### Looking among crystals of space group Cm for a given effective hole mass

Question: which of the 13 crystals of space group Cm has an effective hole mass of 0.36 mₑ, within 0.08 mₑ? I calculate the effective hole mass with PBEsol in Quantum ESPRESSO, one candidate at a time. From earlier calculations I already have the minimum direct gap of each candidate:

| candidate | minimum direct gap (eV) |
|---|---|
| Al2GaAs2P | 1.49 |
| Zn4Te3S | 0.61 |
| Ga5Sb2AsP2 | 0.33 |
| Ti2SnPb3O9 | 2.64 |
| GaIn4AsP4 | 0.39 |
| Si3SnC4 | 2.25 |
| Mg3ZnO4 | 2.38 |
| YSc3Al2N6 | 2.50 |
| B4PN3 | 1.84 |
| La5YO9 | 3.91 |
| YSc4GaN6 | 0.34 |
| AlGaIn3N5 | 0.75 |
| Al3Ga2InP6 | 1.61 |

In earlier results for crystals of space group Cm, minimum direct gaps and effective hole masses mostly rise together, a larger minimum direct gap with a larger effective hole mass. That guides which candidate I try. For Mg3ZnO4, the first candidate, the effective hole mass is 2.16 mₑ. That is above the target. I move to a smaller minimum direct gap and take Ga5Sb2AsP2 (0.33 eV), which gives 0.07 mₑ. A straight line through the last two results puts the target at a minimum direct gap of about 0.61 eV. Of the candidates left, Zn4Te3S is nearest (0.61 eV), and it gives 0.23 mₑ. Taking the last two results as a straight line, the target lies at a minimum direct gap near 0.84 eV, so I calculate AlGaIn3N5 (0.75 eV) next: 0.16 mₑ. AlGaIn3N5 does not follow the guide: its result is further off. So minimum direct gap is not the only thing that matters, and I continue. Since the value is too low, I pick Al2GaAs2P, whose minimum direct gap is larger at 1.49 eV. Result: 0.22 mₑ. The result is too low. Next is Al3Ga2InP6, with a minimum direct gap of 1.61 eV, which is larger. It gives 0.29 mₑ. This is the crystal I was looking for, and the search ends after six runs.